We want a density of 9.81 g/cm³ for GaAg6Bi (Pmm2), within 0.01 g/cm³. The setting to change is the biaxial strain in the (001) plane. All runs are PBE calculations in VASP. The available settings are -2.25, -1.5, -0.75 and 0 %. Runs at any other setting are not possible.

We start at 0 %. The result is 9.69 g/cm³. The last run gives a value that is too low. The next setting follows from the fact that stretching a crystal usually lowers its density. It is -1.5 %, and it gives 9.81 g/cm³. The value matches 9.81 g/cm³ within the tolerance, and no further run is needed.